Using MACE-MPA-0 in MACE 0.3.16, we searched for the strain along [001] under uniaxial stress that brings the uniaxial stress of Hf2NbN3 (I4/mmm) to -8.352 GPa, with a tolerance of 1.000 GPa. Our runs are restricted to -2.4, -1.2, +1.2 and +2.4 %, which means any answer must come from among these points.

At +1.2 %, the first calculation returned 4.832 GPa.

Since more stretching needs more tensile stress, and the value found so far was too high, the search shifted to -2.4 %, where the result was -12.184 GPa.

From a linear estimate based on the last two runs we expected the target at about -1.6 %, so we ran at -1.2 %, the closest setting available, and obtained -5.640 GPa.

The settings -2.4 % and -1.2 % are neighbours, and the target of -8.352 GPa lies between their results, yet both miss it by more than the tolerance allows. The closest result came from -1.2 %, at -5.640 GPa, and a linear interpolation suggests the target would be reached at about -1.7 %.